For GaInSbP (R3m), the strain along [11-20] under uniaxial stress is sought at which the volume per atom equals 28.54 Å³ to within 0.02 Å³. The calculations use SevenNet-l3i5 in SevenNet. Runs can be carried out at the following settings only: -1.5, 0, +1.5 and +3 %.

A first run is made at 0 %. It gives 28.22 Å³. As stretching a crystal usually gives it more volume, and the present result is too low, the setting +1.5 % lies on the appropriate side. Its run gives 28.38 Å³. A linear estimate through the two latest runs gives about +3.0 %. The run at the nearest setting, +3 %, yields 28.54 Å³. The target is 28.54 Å³, and this result falls within the tolerance. The search ends after three runs.

A summary of the runs, in the sequence in which they were made, is given below.

```
strain (%)	volume per atom (Å³)
0	28.22
1.5	28.38
3	28.54
```